There are 14 crystals that contain lanthanum to choose from. The target is an elastic constant C44 of 14.62 GPa, with a tolerance of 2.00 GPa. The candidates are calculated one after another with SevenNet-l3i5 in SevenNet 0.13.0.

For each candidate, the volume per atom is already known from earlier work. The table shows these values.

| candidate | volume per atom (Å³) |
|---|---|
| LaIrGe (I4_1md) | 23.156 |
| La2AlFeO6 (Fm-3m) | 11.564 |
| La2LuScO6 (P-6m2) | 15.746 |
| LaTa2CuO7 (I-4m2) | 13.640 |
| LaY2ScO6 (P3m1) | 13.903 |
| RbLaSn2S6 (P4/mmm) | 25.534 |
| La2CoO4 (I4/mmm) | 13.892 |
| LaFe2RuO6 (R3) | 12.127 |
| La2Mn2O7 (Fd-3m) | 12.758 |
| La2TiFeO6 (P4/mmm) | 12.510 |
| LaAuO3 (cubic perovskite) | 14.351 |
| LaTiAgO4 (I4mm) | 13.388 |
| LaVSO2 (P4/mmm) | 14.959 |
| La6ZnSiC2 (P4/mmm) | 27.640 |

Among crystals that contain lanthanum, a larger volume per atom mostly goes with a lower elastic constant C44. This is known from earlier results. It helps us choose the next candidate. The first crystal to be calculated is La2Mn2O7. It gives 77.79 GPa. The last result is above the target. So I looked for a larger volume per atom. RbLaSn2S6 has a volume per atom of 25.534 Å³ and gives 16.40 GPa. The target of 14.62 GPa is met within the tolerance. The search over crystals took two runs.